For YAlO3 (R-3) we search for the biaxial strain in the (0001) plane that gives a band gap of 4.81 eV within 0.01 eV. Each run is a vdW-DF-cx calculation in SIESTA. The crystal structures were relaxed beforehand with PBEsol, not with the method used for these values. Runs are possible only at 0, +0.5, +1 and +1.5 %.

Starting point: +0.5 %, which gives 4.78 eV. Below target. To learn which way the value moves, we run at +1.5 % as well and obtain 4.67 eV. Drawing a straight line through the last two points puts the target near +0.23 %. So we go to 0 %, which gives 4.81 eV. That is close enough to 4.81 eV to count, so the search ends after three runs.